# Targeting a given formation energy within crystals that contain boron

Among 11 crystals that contain boron, we seek one whose formation energy is -0.2990 eV/atom within 0.0400 eV/atom, calculating candidates one by one with SCAN in GPAW 26.7.0.

Values of the volume per atom, known from earlier calculations, are given for each candidate in the table below.

```json
[
  {"candidate": "GaBP2 (P3m1)", "volume per atom (Å³)": 15.90},
  {"candidate": "GaBN2 (P3m1)", "volume per atom (Å³)": 8.81},
  {"candidate": "ScBN2 (P3m1)", "volume per atom (Å³)": 10.12},
  {"candidate": "AlGa2BP4 (P-42m)", "volume per atom (Å³)": 18.03},
  {"candidate": "ZrB2 (P6/mmm)", "volume per atom (Å³)": 10.20},
  {"candidate": "YB6 (Pm-3m)", "volume per atom (Å³)": 9.70},
  {"candidate": "BP (zinc blende)", "volume per atom (Å³)": 11.62},
  {"candidate": "VB2 (P6/mmm)", "volume per atom (Å³)": 7.76},
  {"candidate": "InBN2 (P3m1)", "volume per atom (Å³)": 10.42},
  {"candidate": "AlBN2 (P3m1)", "volume per atom (Å³)": 8.20},
  {"candidate": "Al3BSb2As2 (Pmm2)", "volume per atom (Å³)": 23.23}
]
```

Within crystals that contain boron, those with a larger volume per atom have mostly shown a higher formation energy in earlier results, and the selection follows this rule. The search opens with AlBN2, at -1.1019 eV/atom. Since the result falls short of the target, the next choice is AlGa2BP4, whose volume per atom of 18.03 Å³ is larger. It yields -0.3873 eV/atom. The value is too low, which points to a larger volume per atom. The next candidate, Al3BSb2As2 at 23.23 Å³, gives -0.0932 eV/atom. After three runs, the search stops short of its aim. The accumulated results and the guiding rule place the volume per atom of the wanted crystal between 18.03 Å³ and 23.23 Å³. None of the remaining candidates lies in that interval, and the nearest value obtained was -0.3873 eV/atom, for AlGa2BP4.